Using LAK in VASP 6.6.1, we vary the strain along [0001] under uniaxial stress for NiSb (NiAs type) until its volume per atom comes to 18.02 Å³, within 0.02 Å³. Runs are possible only at the following settings: -2, -1, 0, +1 and +2 %.

Our first run is at 0 %. It yields 18.14 Å³. Because stretching a crystal usually gives it more volume, a value that is too high calls for −2 % next. This run gives 17.93 Å³. From the last two runs, a linear estimate places the target at about −1.1 %. At −1 %, the nearest available setting, we obtain 18.03 Å³. The result lies within the tolerance, and the search is done after three runs.